Finding the thickness of a hydrogen-capped film with (001) faces at which SiGe (Pmma) reaches the wanted ionisation energy

I wanted to find the thickness of a hydrogen-capped film with (001) faces at which SiGe (Pmma) has an ionisation energy of 5.2 eV (tolerance 0.1 eV), so I ran GPAW 26.7.0 with PBEsol at several settings. Of all the settings, only 5.5, 11.1, 16.6 and 22.2 Å are open to me for runs.

My first run, at 22.2 Å, gave 4.5 eV.

The value from my first run was too low, and that run had used the last setting available in that direction. That left one side only, so I tried 11.1 Å and got 4.7 eV.

Still not far enough, so I pushed on to 5.5 Å, which gave 5.2 eV.

Close enough to the target, so I stopped here.